We search 10 films with (100) faces for one with an electron affinity of 2.14 eV to within 0.10 eV, computing each candidate in turn with PBE in CP2K. The crystal structures were relaxed beforehand with LDA. Previous calculations provide the following values of band gap for the candidates:

| candidate | crystal structure | film | band gap (eV) |
|---|---|---|---|
| Si2GeSn(100) | Pmma | 8.0 Å, H-capped | 0.58 |
| ScInN2(100) | C2/m | 20.4 Å | 1.67 |
| ScIn3Te4(100) | I-42m | 12.4 Å | 0.40 |
| Li3AlGa2O6(100) | C2/m | 12.9 Å | 2.23 |
| ZrTi3O8(100) | Cmmm | 9.7 Å | 1.60 |
| ZrO2(100) | Pca2_1 | 10.4 Å | 3.64 |
| CaMoS2Cl(100) | I-4m2 | 7.6 Å | 0.25 |
| HfO2(100) | P4_2/nmc | 3.5 Å | 4.06 |
| HfTiO4(100) | P-42_1m | 4.7 Å | 3.76 |
| Ga2InAs3(100) | Imm2 | 8.1 Å | 1.01 |

For films with (100) faces, a smaller electron affinity has mostly been found together with a larger band gap, and the selection relies on this.

For HfTiO4(100), the first candidate, the electron affinity comes out as 4.14 eV. The value is too high. Next comes HfO2(100), with a larger band gap of 4.06 eV, giving 2.19 eV. No further candidates need to be examined, since this crystal meets the tolerance.